**Screening crystals of space group Pmmm for a given density of states near the Fermi level**

Target: a density of states near the Fermi level of 0.16 states/eV per atom, within 0.03 states/eV per atom. Candidates: 10 crystals of space group Pmmm. Each is calculated in turn with RPBE in SIESTA. The crystal structures come from an earlier relaxation with PBE. For every candidate, the mean atomic mass is already known. It is listed below.

| candidate | mean atomic mass (u) |
|---|---|
| HfAlB4 | 41 |
| HfTaNb2Si4 | 82 |
| MnZnPd2 | 83 |
| HfTi2TaSi4 | 71 |
| NiPdW2 | 133 |
| HfTaV2Si4 | 72 |
| NbAlB4 | 27 |
| NiAgW2 | 134 |
| NiPtW2 | 155 |
| ZrAlB4 | 27 |

For crystals of space group Pmmm, mean atomic mass and density of states near the Fermi level mostly rise together: a higher mean atomic mass, a higher density of states near the Fermi level. This guides which candidate comes next.

MnZnPd2 is calculated first. It gives 0.30 states/eV per atom. The result is above the target. HfTi2TaSi4 has a lower mean atomic mass (71 u) and is tried next. It gives 0.57 states/eV per atom. The rule of thumb fails for HfTi2TaSi4. Its result lies further from the target. Other things than the mean atomic mass matter too. Search continues. A lower mean atomic mass is needed, and ZrAlB4 (27 u) is calculated next, returning 0.16 states/eV per atom. This crystal meets the target. Done.